### A search by mean nearest-neighbour distance among crystals that contain potassium

This search goes through 13 crystals that contain potassium to find a mean nearest-neighbour distance of 2.534 Å, within 0.040 Å. We calculate the mean nearest-neighbour distance with SevenNet-0 in SevenNet for one crystal at a time.

The known mean atomic mass of all candidates appears in the following table.

```
candidate,structure,mean atomic mass (u)
K2LiFeF6,P-3m1,25.5
K2CdH4,I4/mmm,27.8
K2TaVS6,P4/mmm,50.2
KNaTiO3,C2/c,26.3
KLuS2,R-3m,69.5
KTi2BiO6,Fm-3m,44.0
K2La2Si3CO12,Pm,32.2
KPbAs,P4_2/mmc,107.1
KAgF3,cubic perovskite,40.8
KSnI3,cubic perovskite,107.7
KAgF3,I4/mcm,40.8
K2NbSbO6,Fm-3m,38.9
KZr2AlO6,Amm2,34.5
```

To choose among the candidates, the search uses what earlier results show for crystals that contain potassium, namely that a higher mean atomic mass mostly comes with a larger mean nearest-neighbour distance. The first candidate, KSnI3, gives 3.368 Å. The result lies above the target. We therefore turn to K2TaVS6, whose mean atomic mass of 50.2 u is lower, and obtain 2.561 Å. This value meets the target of 2.534 Å, so the search has found its crystal.